The aim is to find the share of Na replaced by Li at which the density of NaH (rock salt) reaches 0.84 g/cm³, within 0.03 g/cm³. Calculations with PBE in VASP 6.6.1 are used to answer this. Calculations are available only at the settings 0, 25, 50, 75 and 100 %.

A first calculation at 75 % gives a value of 1.01 g/cm³. The first result exceeds the target. To learn which way the value changes, a second run is made at 25 %, and it yields 1.30 g/cm³. The value moved away from the target. The search therefore turns to the other side, and a run at 100 % gives 0.83 g/cm³. The result falls within the tolerance, which ends the search after three runs. Between the runs, an interpolated estimate gives about 98.6 % as the setting for exactly 0.84 g/cm³.

For reference, the runs described above are given below in the order in which they were made.

| share replaced (%) | density (g/cm³) |
|---|---|
| 75 | 1.01 |
| 25 | 1.30 |
| 100 | 0.83 |